**Ca2Cu6P5 (I4/mmm): finding the biaxial strain in the (001) plane that gives a wanted volume per atom**

The aim here is to find the biaxial strain in the (001) plane at which Ca2Cu6P5 (I4/mmm) has a volume per atom of 14.72 Å³, to within 0.02 Å³. The runs were done with r2SCAN in VASP 6.6.1. Calculations are available only at the following settings: -2.4, -1.6, -0.8 and 0 %.

Starting from 0 %, the first result is 14.98 Å³.

The value so far is too high. Since stretching a crystal usually gives it more volume, the next setting to try is -1.6 %, which gives 14.71 Å³. That meets the target within the tolerance, which ends the search after two runs.